Using Quantum ESPRESSO 7.5 and WC, we look for the share of Ag replaced by Co at which the calculated net spin moment per atom of Ag (fcc) equals 1.3 μB, allowing a deviation of 0.1 μB. The crystal structures used here had been relaxed beforehand with PBEsol. Only 25, 50, 75 and 100 % are available as settings for the runs, and any answer must be chosen from among them.

We begin with a run at 100 %, which gives 1.7 μB. Since the first run already sat at an end of the range and came out too high, the search can only move the other way. 75 % gives 1.3 μB. This meets the target of 1.3 μB within the tolerance, and the search is complete.